# Determination of the strain along [111] under uniaxial stress at which MgSe (rock salt) attains a specified maximum zone-centre phonon frequency without LO shift

The aim is a maximum zone-centre phonon frequency without LO shift of 196.23 cm⁻¹ (tolerance 0.70 cm⁻¹) for MgSe (rock salt), to be reached by adjusting the strain along [111] under uniaxial stress. All runs are carried out with the unnamed plane-wave code at the r2SCAN level. Calculations are available only at the settings -4.5, -3, -1.5 and 0 %.

A first calculation is made at -3 %, with the result 192.32 cm⁻¹. The value is below the target, and the direction of change is not yet known, so -4.5 % is tried next. It gives 196.52 cm⁻¹. Agreement with the target within the tolerance is reached, and the search is closed, two runs having been made.